# Which value of the pressure gives Rh (fcc) the required product of resistivity and mean free path

The task: find the pressure at which Rh (fcc) has a product of resistivity and mean free path of 3.190 ×10⁻¹⁶ Ω m², give or take 0.005 ×10⁻¹⁶ Ω m². Each trial is a PBEsol calculation run in the unnamed code. Only the settings 0, 5, 10 and 15 GPa are open to us, so we work with these.

We start at 15 GPa. The result is 3.133 ×10⁻¹⁶ Ω m².

We began at one end of the range and got a value below the target. The search can only continue in one direction now. Trying 5 GPa gives 3.191 ×10⁻¹⁶ Ω m².

That is within the tolerance of the target, so no further runs are needed.

Interpolated between the calculated points, the exact value of 3.190 ×10⁻¹⁶ Ω m² falls near 5.17 GPa.